The elastic constant C44 of crystals with the cubic perovskite structure that contain chlorine and the search for a prescribed value

The following question is considered: which of 8 crystals with the cubic perovskite structure that contain chlorine has an elastic constant C44 of 13.8 GPa, within 0.5 GPa? The elastic constant C44 is obtained with PBEsol in GPAW, one candidate after another.

The table below lists the mean nearest-neighbour distance of the candidates, as obtained in earlier calculations.

| candidate | mean nearest-neighbour distance (Å) |
|---|---|
| CsCdCl3 | 2.813 |
| CsSnCl3 | 2.975 |
| CsHgCl3 | 2.857 |
| CsGaCl3 | 2.759 |
| CsGeCl3 | 2.814 |
| CsPbCl3 | 3.034 |
| KPbCl3 | 3.023 |
| CsScCl3 | 2.738 |

Among crystals with the cubic perovskite structure that contain chlorine, earlier results indicate that the elastic constant C44 is mostly lower where the mean nearest-neighbour distance is larger. The candidates are selected with this in mind.

The calculation is first performed for CsScCl3, yielding an elastic constant C44 of 17.1 GPa. To lower the result, a crystal with a larger mean nearest-neighbour distance is required, and CsCdCl3, with 2.813 Å, is selected. It gives 13.7 GPa. The result lies within the tolerance of the target, so this is the crystal that was looked for, and the search is concluded after two runs.